Among 15 crystals that contain arsenic, I look for one with an effective electron mass of 0.052 mₑ, within 0.010 mₑ, calculating one candidate at a time with r2SCAN in VASP. The table below lists the band gap of each candidate from earlier calculations.

| candidate | structure | band gap (eV) |
|---|---|---|
| Cs2SnAs2 | Ibam | 1.256 |
| Ca6Sb2AsN | Fm-3m | 0.972 |
| In3As2P | Imm2 | 0.370 |
| Ga4SbAsP2 | P-42m | 0.625 |
| ZnSiAsP | I2_12_12_1 | 1.412 |
| Al8Ga2Sb5AsP4 | C2 | 1.095 |
| Zn4AsPH2O10 | P1 | 3.417 |
| NaAsCO | R3m | 3.232 |
| Ga5As2P3 | R3m | 1.476 |
| In3AsP2 | I-4m2 | 0.687 |
| MgCdSi2As4 | I-4 | 1.578 |
| LiAsSe2 | R-3m | 1.115 |
| Ga4In2Sb3AsP2 | P1 | 0.475 |
| Ga4InAs5 | I-4 | 0.723 |
| Ga3InAsP3 | Cm | 1.374 |

For crystals that contain arsenic, earlier results show the band gap and the effective electron mass mostly rising together. I use this to pick the next candidate.

The first candidate is Al8Ga2Sb5AsP4, with an effective electron mass of 0.237 mₑ. That is too high, so I take a crystal with a smaller band gap next: In3As2P, whose band gap is 0.370 eV. It gives 0.027 mₑ. A straight line through the last two results puts the target at a band gap of about 0.456 eV. Of the crystals left, Ga4In2Sb3AsP2 comes nearest (0.475 eV), and it gives 0.045 mₑ. That is within the tolerance, so this is the crystal the search was for.